### Finding a target Young's modulus within crystals that contain nickel

Using EAM in LAMMPS, I calculate the Young's modulus of 12 crystals that contain nickel one at a time until one gives 138 GPa within 2 GPa.

Earlier calculations provide the mean nearest-neighbour distance for each candidate, as follows.

```
candidate     structure  mean nearest-neighbour distance (Å)
Fe2Co2NiPt         P4mm                                 2.44
Fe2Ni4PdPt         Amm2                                 2.51
Fe3Ni3Pt2          P4mm                                 2.53
Fe2CoNi2Pt3         R3m                                 2.53
Fe2Co3Ni3Pd        P31m                                 2.50
NiAg3        Cu3Au type                                 2.82
Co3Ni4Pd           P2/m                                 2.50
Fe2Ni5Pd4Pt          Pm                                 2.56
Fe2CoNiPd2         Amm2                                 2.58
Fe2Co3Ni3          Fmmm                                 2.51
Co2Ni5Pt         I4/mmm                                 2.51
Co2NiPd          P2_1/m                                 2.51
```

In earlier results for crystals that contain nickel, the Young's modulus mostly falls as the mean nearest-neighbour distance rises, so a larger mean nearest-neighbour distance points to a lower Young's modulus. I picked candidates on that basis. Starting with NiAg3, I obtain a Young's modulus of 110 GPa. To bring the value up, I pick Fe2CoNiPd2, with a smaller mean nearest-neighbour distance (2.58 Å), and get 138 GPa. It matches the target of 138 GPa, so the search ends with this crystal.